Question: for which biaxial strain in the (001) plane is the density of RbAuO2 (Cmcm) equal to 5.84 g/cm³, within 0.02 g/cm³? I settle it with calculations at the PBEsol level in Quantum ESPRESSO. For the calculations, I am limited to 0, +0.8, +1.6 and +2.4 %.

The first run, at 0 %, gives 6.06 g/cm³.

With the value too high, I use the fact that stretching a crystal usually lowers its density and pick +0.8 % next. This gives 5.98 g/cm³.

A linear estimate from the last two runs puts the target at about +2.20 %. I use the nearest setting, +2.4 %, and obtain 5.81 g/cm³.

Between +0.8 % and +2.4 % the result passes the target, so my next run is at +1.6 %. It yields 5.89 g/cm³.

The results for +1.6 % and +2.4 % lie on either side of the target of 5.84 g/cm³, and there is no setting between them. Neither is within the tolerance. The closer one is +2.4 %, with 5.81 g/cm³. By linear interpolation the target corresponds to about +2.10 %.